Here is a search problem. For PtRh (R-3m), at which biaxial strain in the (0001) plane does the volume per atom come to 14.41 Å³ within 0.03 Å³? The runs use PET-MAD-S 1.6 in UPET 0.3.1. For this exercise, a calculation can be done at -1.6, -0.8, 0, +0.8 and +1.6 %, but not in between or beyond these values.

Run one is at +0.8 % and yields 14.70 Å³.

With the result too high, we use a piece of physics: stretching a crystal usually gives it more volume. That puts the next setting at -0.8 %, and the calculation gives 14.42 Å³. That is within the tolerance of the target, so no further runs are needed.